Searching among crystals that contain silicon for a target longitudinal speed of sound

Calculations with GFN1-xTB in tblite are used to identify which of 11 crystals that contain silicon has a longitudinal speed of sound of 5.851 km/s, to within 0.200 km/s. They are done one candidate at a time. The table below lists the volume per atom of every candidate, taken from earlier calculations.

```
candidate           volume per atom (Å³)
Si5SnC6 (Cm)                       11.55
Co3PdSi4 (R3)                      12.28
Si5GeSn2 (Amm2)                    24.50
Si3Ge5Sn2 (Imm2)                   24.84
Si2Sn (P3m1)                       25.19
Si5Ge2Sn2C (Cm)                    21.21
SiSn5 (P-3m1)                      31.91
Si2PbN4 (Imma)                     10.63
SiSn4 (R-3m)                       31.41
Si3SnC4 (Cm)                       11.73
Si3GeSnC5 (C222_1)                 11.85
```

The choice is guided by earlier results for crystals that contain silicon, which show that those with a larger volume per atom mostly have a lower longitudinal speed of sound.

The calculation for SiSn5, the first candidate, yields 3.822 km/s. The value is below the target, which points to a smaller volume per atom. Accordingly, Si5GeSn2 (volume per atom 24.50 Å³) is calculated and gives 5.591 km/s. Too low. We move to a smaller volume per atom and take Si5Ge2Sn2C, whose volume per atom is 21.21 Å³. The result is 5.703 km/s. With this value the target of 5.851 km/s is met within the tolerance, and this crystal is taken as the one sought.